Finding the share of Se replaced by S that gives CaSn3Se4 (Pm-3m) a chosen volume per atom

We want the share of Se replaced by S at which CaSn3Se4 (Pm-3m) has a volume per atom of 26.420 Å³, give or take 0.100 Å³, and find it with r2SCAN in the unnamed plane-wave code. We can run calculations at 0, 25, 50, 75 and 100 % and at no other settings.

A first calculation at 0 % yields 27.063 Å³. The first setting tried sits at the edge of the range, and the result was too high. Only settings on one side are left to try. 25 % comes next and yields 26.380 Å³. This meets the target of 26.420 Å³ within the tolerance, so no further runs are needed. Interpolated between the runs, the setting for exactly 26.420 Å³ is about 23.5 %.